At which pressure does the volume per atom of Sc2ZnSnO6 (P-6m2) reach 12.16 Å³, within 0.03 Å³? Calculations with rigid-ion Morse in LAMMPS answer this. Runs can be made at 0, 2, 4 and 8 GPa only.

The search starts at 0 GPa. This gives 12.30 Å³. The last result was too high. In general, pressure lowers the volume per atom. This led to 2 GPa as the next setting, with a result of 12.15 Å³. This is within the tolerance, and the search ended. Interpolation between the runs gives exactly 12.16 Å³ at about 1.87 GPa.